**Determination of the strain along [001] under uniaxial stress yielding a specified uniaxial stress for BaSrHf2O6 (P4/mmm)**

The question is at which strain along [001] under uniaxial stress the uniaxial stress of BaSrHf2O6 (P4/mmm) comes to −7.9 GPa, within 0.8 GPa. It was answered by calculations with PET-OMAD-S using UPET 0.3.1. Results can be obtained at -2.4, -1.2, +1.2 and +2.4 %, and at no other settings.

The first run, at +1.2 %, gave 3.5 GPa.

The result up to this point was too high. This, together with the fact that more stretching needs more tensile stress, led to −2.4 % being calculated next, and −8.4 GPa was obtained. The target is thus reached at −2.4 %, with −8.4 GPa.